This search looks for the pressure that gives ZrH2 (I4/mmm) a basal-plane product of resistivity and mean free path of 19.14 ×10⁻¹⁶ Ω m², within 0.04 ×10⁻¹⁶ Ω m². All runs use PBE in VASP. Only a fixed set of settings is available for runs, namely 0, 4, 8 and 16 GPa.

Our first run is at 4 GPa, with a result of 19.86 ×10⁻¹⁶ Ω m². That is too high, and from one run we cannot tell which way to go, so the second run is at 8 GPa. It gives 19.84 ×10⁻¹⁶ Ω m². Right direction, but still short of the target. We continue to 16 GPa and get 19.16 ×10⁻¹⁶ Ω m². With that, the result is inside the tolerance and no further runs are needed.